### A target formation energy among crystals of four elements

Which of 12 crystals of four elements has a formation energy of -0.7191 eV/atom, within 0.1000 eV/atom? The formation energy is calculated for one candidate at a time, with MACE-MPA-0 in MACE 0.3.16.

Earlier calculations give the mean nearest-neighbour distance of each candidate. The table below lists them.

\begin{tabular}{lr}
\hline
candidate & mean nearest-neighbour distance (Å) \\
\hline
MgCdSn2O4 (Pm) & 2.11 \\
In2AgAu6Pd (P3m1) & 2.76 \\
ZrTiNbO6 (P3m1) & 2.12 \\
Mg4ZrSnO8 (F-43m) & 2.03 \\
AlGaInSb3 (Imm2) & 2.72 \\
LiLaCdP2 (Pmmm) & 2.62 \\
BaSnPb2O6 (P4/mmm) & 2.32 \\
Ba2CaHf3O9 (Amm2) & 2.20 \\
KScSn2O6 (Amm2) & 2.11 \\
Ta2VCN2 (Amm2) & 2.00 \\
Rb4ZnAsP (R3m) & 2.97 \\
Al3InAsP3 (Pmm2) & 2.43 \\
\hline
\end{tabular}

Earlier results for crystals of four elements suggest a rule. A larger mean nearest-neighbour distance mostly comes with a higher formation energy. Candidates were chosen with this in mind.

In2AgAu6Pd is calculated first. Its formation energy comes out as -0.0848 eV/atom. This is too high. A crystal with a smaller mean nearest-neighbour distance is next. This is LiLaCdP2, with a mean nearest-neighbour distance of 2.62 Å. It gives -0.7425 eV/atom. This is the crystal that was looked for. No further crystals were checked.